Using PET-OMAD-S+D3(BJ) in UPET 0.3.1, I calculate the mean nearest-neighbour distance of 12 crystals that contain phosphorus one by one until one comes to 2.54 Å, within 0.04 Å. The mean atomic mass of each candidate is already known and listed below.

```
candidate     structure  mean atomic mass (u)
Al2B2AsP3          Amm2                  30.4
InP         zinc blende                  72.9
ZnP2O6               Cc                  24.8
GaP         zinc blende                  50.3
NbP              I4_1md                  61.9
Ga5As4P             R3m                  67.9
Al2AsP               Cm                  40.0
Al4SbAs2P         P-42m                  51.3
ZnGeP2            I-42d                  50.0
Mg6P3BrCl2          R32                  32.5
Al2InP3            Imm2                  43.6
B4PN3              Imm2                  14.5
```

For crystals that contain phosphorus, a higher mean atomic mass has mostly gone with a larger mean nearest-neighbour distance in earlier results, and this guides my choice. For Al2B2AsP3, the first candidate, I get a mean nearest-neighbour distance of 2.10 Å. The result is below the target. I therefore choose Al4SbAs2P, with a higher mean atomic mass of 51.3 u, and get 2.43 Å. The last two results, joined by a straight line, point to a mean atomic mass of about 58.3 u. I pick NbP, the nearest remaining candidate with 61.9 u, which gives 2.49 Å. A straight line through the last two results puts the target at a mean atomic mass of about 70.7 u. Of the candidates left, InP comes nearest (72.9 u), and it gives 2.52 Å. This is the crystal I was after, which ends the search.